Goal: which of 13 crystals of space group R3 that contain oxygen has a longitudinal speed of sound of 6.00 km/s, within 0.10 km/s? Longitudinal speed of sound calculated one candidate at a time, with PET-OMat-S in UPET. Candidates and their mean atomic mass, known in advance:

| candidate | mean atomic mass (u) |
|---|---|
| Li2TiWO6 | 34.16 |
| Li2NbBiO6 | 41.18 |
| Li2HfMoO6 | 38.43 |
| Ti2FeNiO6 | 30.63 |
| ZrFe2PbO6 | 50.61 |
| YFeBi2O6 | 65.87 |
| LaFe2SbO6 | 46.84 |
| TiFe2PbO6 | 46.28 |
| VCuGe2O6 | 35.57 |
| HfFe2PbO6 | 59.34 |
| LaScBi2O6 | 69.78 |
| HfMnNi2O6 | 44.68 |
| Ti2MnPbO6 | 45.39 |

We pick using a trend seen before in crystals of space group R3 that contain oxygen. Those with a higher mean atomic mass mostly have a lower longitudinal speed of sound. The trend is not assumed beyond crystals of space group R3 that contain oxygen. Began with VCuGe2O6, which gives 6.90 km/s. Over target, so higher mean atomic mass next. Candidate LaFe2SbO6, mean atomic mass 46.84 u. Result: 5.14 km/s. From the last two results, a straight line points to a mean atomic mass of about 41.33 u. Ran Li2NbBiO6 (41.18 u): 5.66 km/s. Linear estimate for mean atomic mass: 37.48 u. Li2HfMoO6 is closest among those left, with 38.43 u. Value 5.98 km/s. This is the one. We stop here.